For Ga3AlN4 (Pm), the strain along [010] under uniaxial stress is sought that gives a density of 5.50 g/cm³ to within 0.01 g/cm³. Each setting is evaluated with PET-OMAD-S+D3(BJ) in UPET. Calculations are available only at -1.2, 0, +1.2 and +2.4 %, so the question can be answered only for these settings.

Starting at 0 %, the calculation returns 5.53 g/cm³. As the result is too high and stretching a crystal usually lowers its density, the search moves to +1.2 %. That run gives 5.50 g/cm³. With this value inside the tolerance, no further runs are needed.